# Debye temperature of crystals that contain tin: selection of a candidate

Among 11 crystals that contain tin, one with a Debye temperature of 542.68 K within 10.00 K is sought. Each candidate is calculated separately using r2SCAN in the unnamed code.

For all candidates the mean atomic mass is known in advance. The values are:

\begin{tabular}{lr}
\hline
candidate & mean atomic mass (u) \\
\hline
Cu3Pd3Sn2 (P-6m2) & 93 \\
Sn5C3 (P-43m) & 79 \\
Zn2SiSnP4 (I-4) & 50 \\
AgPdSnSb (P3m1) & 114 \\
KLaSn2O6 (P4/mmm) & 51 \\
Ba3Sn2O7 (I4/mmm) & 63 \\
KSnSb (P6\_3mc) & 93 \\
NiAgSn2 (P-3m1) & 101 \\
BaSnO3 (cubic perovskite) & 61 \\
Si3GeSn2N8 (Pm) & 36 \\
CuAg2Sn (I-4m2) & 99 \\
\hline
\end{tabular}

The choice was guided by earlier results for crystals that contain tin, in which a higher mean atomic mass mostly comes with a lower Debye temperature.

CuAg2Sn is calculated first. Its Debye temperature is 186.79 K.

The value is below the target, and Si3GeSn2N8, with a lower mean atomic mass of 36 u, is tried next. It gives 552.63 K.

The search ends here, as this crystal fits the target. In total, two runs were made.